The volume per atom of TiAl (P4/mmm) was calculated with GPAW at the PBEsol level for several values of the biaxial strain in the (001) plane, until a value of 15.3 Å³ was reached within 0.1 Å³. Runs can be performed only at the settings -3, -1.5, 0, +1.5 and +3 %, and no intermediate values are accessible.

A value of 16.2 Å³ resulted from the initial run at +3 %. The value obtained so far was too high. Since stretching a crystal usually gives it more volume, the search moved to +1.5 %, which gave 16.0 Å³. The target is reached at about −3.8 % according to a straight line through the last two results. At −3 %, the closest available setting, 15.3 Å³ was found. This result agrees with the target within the tolerance, so that no further runs were required.